At which biaxial strain in the (0001) plane does the density of VWTe2S2 (P3m1) reach 7.272 g/cm³? A deviation of 0.030 g/cm³ is allowed. The runs use PBE+D3(BJ) in GPAW. The settings at which a calculation may be performed are restricted to 0, +1.5, +3 and +4.5 %.

The first result is 7.444 g/cm³. It comes from the run at +1.5 %. So far the result was too high. It is known that stretching a crystal usually lowers its density. That pointed to +3 % as the next setting. The run gave 7.268 g/cm³. The target is 7.272 g/cm³, and this is within the tolerance. We stop here. Between the runs, the value 7.272 g/cm³ is reached at roughly +2.97 %. This comes from interpolation.